Which of 11 crystals of three elements has a minimum direct gap of 3.57 eV, within 0.20 eV? We calculate the minimum direct gap with HSE06@PBE in GPAW, one candidate at a time. LDA provides the relaxed crystal structures that these calculations start from.

For every candidate, we already know the mean atomic mass, listed here:

| candidate | mean atomic mass (u) |
|---|---|
| ZrSi5N8 (I-4) | 25 |
| Al3Sb2As (Imm2) | 67 |
| K2Sn2Se5 (C2/c) | 79 |
| ZrHfO4 (P-4m2) | 56 |
| Hg4PbSe5 (Imm2) | 140 |
| GaAlP2 (P3m1) | 40 |
| LiAlSe2 (R-3m) | 48 |
| Si3GeO8 (C2) | 24 |
| Al5As4P (I-4) | 47 |
| Mg3ZnS4 (P4/mmm) | 33 |
| SnSiO4 (I4_1md) | 35 |

To choose among the candidates, the search uses what earlier results show for crystals of three elements, namely that a higher mean atomic mass mostly comes with a smaller minimum direct gap. Starting with Al3Sb2As, we find a minimum direct gap of 1.69 eV. The result lies below the target. We therefore turn to Mg3ZnS4, whose mean atomic mass of 33 u is lower, and obtain 2.76 eV. Since the value is too low, we choose Si3GeO8, with a lower mean atomic mass of 24 u. The calculation gives 6.93 eV. Since the value is too high, we choose ZrSi5N8, with a higher mean atomic mass of 25 u. The calculation gives 4.93 eV. The search ends here without a match. The results so far, together with the rule that guides the search, place the wanted crystal at a mean atomic mass between 25 u and 33 u, but none of the untried candidates falls in that range. The closest result is that of Mg3ZnS4, at 2.76 eV.